Search over biaxial strain in the (0001) plane for a specified density of GaInAsN (R3m)

For GaInAsN (R3m), the biaxial strain in the (0001) plane is sought at which the density equals 5.932 g/cm³ to within 0.020 g/cm³. The density is calculated with MACE-MPA-0 using MACE. It should be recorded that runs were possible at -3, -2, -1 and 0 % and at no other settings.

The first run, at 0 %, gave 5.824 g/cm³.

It is known that stretching a crystal usually lowers its density. As the present value is too low, the search moved to -1 %, which gave 5.901 g/cm³.

The target was approached but not reached. The next run was therefore made further along, at -2 %, and it gave 5.979 g/cm³.

The target of 5.932 g/cm³ is bracketed by the results for -2 % and -1 %, which are neighbours among the available settings. Both miss the tolerance, so no setting is accepted. The result for -1 % is the closest, at 5.901 g/cm³. By linear interpolation the target would be reached at about -1.4 %.